### Adjusting the strain along [11-20] under uniaxial stress to reach a wanted uniaxial stress in SiS2 (CdI2 type)

Exercise: find the strain along [11-20] under uniaxial stress for which the uniaxial stress of SiS2 (CdI2 type) equals 1.7 GPa to within 0.2 GPa. We use rVV10, as implemented in VASP. The calculations are limited to the settings -1, -0.5, +0.5 and +1 %.

A first calculation at -1 % yields -1.8 GPa. We have a value that is too low. It is known that more stretching needs more tensile stress. That points the search toward +0.5 %. With +0.5 % we obtain 0.8 GPa. The linear estimate is +1.02 %. Of the available settings, +1 % is nearest. It yields 1.7 GPa. That is close enough to 1.7 GPa. No further run is needed.